# A target volume per atom among crystals that contain nickel

Which of 12 crystals that contain nickel has a volume per atom of 14.255 Å³, within 0.300 Å³? The volume per atom is calculated with PBEsol in SIESTA for one candidate at a time. Already known for each candidate is the mean atomic mass, given in the following table.

\begin{tabular}{lrr}
\hline
candidate & structure & mean atomic mass (u) \\
\hline
Al5Ni2Cu2Rh & Cm & 48.23 \\
Ni2Cu3Ag & Pm & 69.32 \\
NiAg2PtMo4 & Pmm2 & 106.66 \\
Ni3Pd & Pmmm & 70.62 \\
Ni4Si3Ge & R3 & 48.96 \\
Al5NiCu4 & C2/m & 44.78 \\
NiCu2PbS4 & I-4 & 65.15 \\
LuNi2B2C & I4/mmm & 54.33 \\
CoNiMo & P3m1 & 71.19 \\
NiO & R-3m & 37.35 \\
MnNiSb & half-Heusler & 78.46 \\
NiPd & P6/mmm & 82.56 \\
\hline
\end{tabular}

Earlier results for crystals that contain nickel show that those with a higher mean atomic mass mostly have a larger volume per atom, which guides the choice among these candidates.

For Al5Ni2Cu2Rh, the first candidate, the result is 13.554 Å³.

That is too low, so a crystal with a higher mean atomic mass comes next: LuNi2B2C, whose mean atomic mass is 54.33 u. It gives 10.297 Å³.

Here the rule of thumb fails: LuNi2B2C moved the result away from the target, and the mean atomic mass is clearly not all that counts. The search proceeds. Since the result is too low, the next candidate has a higher mean atomic mass. This is NiPd, at 82.56 u, and it gives 14.389 Å³.

Since this is within the tolerance of the target value, this crystal is the one that was looked for, found after three runs.